The task: find among 12 crystals that contain calcium one whose formation energy is -2.698 eV/atom, within 0.100 eV/atom. I worked through the candidates one at a time with r2SCAN in GPAW 26.7.0. Before choosing, it helps to look at the mean nearest-neighbour distance of the candidates, which earlier calculations have already supplied. The table below gathers them.

| candidate | mean nearest-neighbour distance (Å) |
|---|---|
| CaI2 (Pnnm) | 3.13 |
| Ca3SiO (Pm-3m) | 2.55 |
| Ca3Ga (Fm-3m) | 3.40 |
| CaCl2 (Pnnm) | 2.74 |
| CaIn3 (Cu3Au type) | 3.31 |
| CaF2 (P4/mmm) | 2.38 |
| CaSiF6 (Fm-3m) | 1.77 |
| CaHfAl2O6 (R32) | 1.93 |
| SrCaSn2O6 (P4/mmm) | 2.18 |
| CaPbF6 (Fm-3m) | 2.09 |
| Ca4As2Se (P-6m2) | 2.80 |
| CaP2C (R-3m) | 1.97 |

Among crystals that contain calcium, earlier results suggest that a larger mean nearest-neighbour distance mostly goes with a higher formation energy. That gave me a way to choose.

The search opens with Ca3Ga, whose formation energy turns out to be -0.110 eV/atom. The value is too high, so the next candidate has a smaller mean nearest-neighbour distance: CaF2, at 2.38 Å, giving -3.980 eV/atom. By a straight line through the last two points, the target should lie at a mean nearest-neighbour distance near 2.72 Å. I chose CaCl2 (2.74 Å) and got -2.733 eV/atom. So this is the crystal the search was meant to find.